At which pressure does the lattice parameter c of TaSe2 (P6_3/mmc) reach 12.491 Å, to within 0.020 Å? Calculations with PBE+D3(BJ) in GPAW answer this. Calculations are limited to 0, 1, 2 and 4 GPa.

The search begins at 0 GPa, which gives 12.678 Å. 2 GPa is tried next because the value so far is too high and pressure usually shortens the lattice parameters. The result is 12.367 Å. A straight line through the last two runs reaches the target at about 1.2 GPa. The nearest available setting, 1 GPa, gives 12.492 Å. That is within the tolerance, so the search ends here.